There are 8 crystals of space group P-3m1. We need one with a Fermi velocity of 5.34 ×10⁵ m/s within 0.10 ×10⁵ m/s. Each candidate is run separately with LDA in CP2K. Structures were not relaxed in these runs. They had been relaxed earlier with PBEsol. Candidates and their known mean atomic mass:

```
candidate,mean atomic mass (u)
CrFeP2,42
MnCrTe2,91
MnZnSe2,70
TiMoN2,43
CrFeAs2,64
CrNiAs2,65
CoCuSn2,90
ZnNiSn2,90
```

Guide for the choice: among crystals of space group P-3m1, a higher mean atomic mass has mostly come with a higher Fermi velocity in earlier results.

Start: CrFeP2, with a Fermi velocity of 2.22 ×10⁵ m/s.

The result is below target. We move to a higher mean atomic mass and pick MnZnSe2 (70 u). Result: 3.14 ×10⁵ m/s.

Too low. Next is a crystal with a higher mean atomic mass: CoCuSn2, at 90 u. It gives 5.31 ×10⁵ m/s.

This crystal fits the target 5.34 ×10⁵ m/s. The search ends here, after three runs.